**Which of the films with (100) faces that contain oxygen has the ionisation energy we want**

We're looking through 8 films with (100) faces that contain oxygen for an ionisation energy of 5.8 eV, with a tolerance of 0.1 eV. The ionisation energy of each candidate is calculated with r2SCAN in VASP as we go. So we start from what earlier calculations give for the band gap of each candidate:

\begin{tabular}{lrrr}
\hline
candidate & crystal structure & film & band gap (eV) \\
\hline
NbVBi2O8(100) & I-4m2 & 11.1 Å & 2.881 \\
LaCuSO(100) & P4/nmm & 3.9 Å & 1.580 \\
BiPO4(100) & Cmcm & 10.5 Å & 3.688 \\
SiGeO4(100) & Cmmm & 15.2 Å & 3.558 \\
ZrHf3O8(100) & Cmmm & 6.8 Å & 4.527 \\
ZrSO(100) & P4/nmm & 3.6 Å & 2.396 \\
MnSeO3(100) & Pnma & 9.0 Å & 1.966 \\
Sr2ZrTiO6(100) & I4/m & 5.6 Å & 4.066 \\
\hline
\end{tabular}

We can lean on earlier results here. For films with (100) faces that contain oxygen, a larger band gap mostly comes with a higher ionisation energy.

First up is ZrSO(100), at 6.7 eV. That is too high, so a crystal with a smaller band gap comes next: LaCuSO(100), with a band gap of 1.580 eV. It gives 4.3 eV. A straight line through the last two results puts the target at a band gap of about 2.090 eV. Of the candidates left, MnSeO3(100) is nearest, at 1.966 eV, and gives 5.8 eV. Here we have it: this crystal is the one we wanted.